Calculations with PBEsol in the unnamed plane-wave code serve to establish the share of P replaced by N at which AlGa5As3P3 (Pm) attains a mean nearest-neighbour distance of 2.1078 Å, within 0.0100 Å. The available runs are restricted to the settings 0, 33.3, 66.7 and 100 %.

A first calculation at 0 % gives 2.3889 Å.

Because the initial run was made at the extreme setting and its value was too high, the search could continue in one direction only. At 66.7 % the value is 2.1661 Å.

Moving further in the same direction, to 100 %, gives 2.1133 Å, since the previous step was insufficient.

This lies within the tolerance, and the search is complete after three runs.